## Tuning the density of NiH2O2 (P-3m1) by pressure

Aim of this experiment: find the pressure that brings the density of NiH2O2 (P-3m1) to 4.25 g/cm³ (tolerance 0.01 g/cm³). Method: r2SCAN+rVV10, as implemented in VASP. The runs can only be carried out at the following settings: 0, 0.5, 1 and 2 GPa.

At 0 GPa, the first calculation gives 4.14 g/cm³. Known from physics: pressure raises the density. With the current value too low, the search moves to 1 GPa and obtains 4.20 g/cm³. A straight line through the two latest points gives about 1.83 GPa. We run the nearest available setting, 2 GPa, and get 4.25 g/cm³. This lies within the tolerance around the target of 4.25 g/cm³, so the search ends after three runs.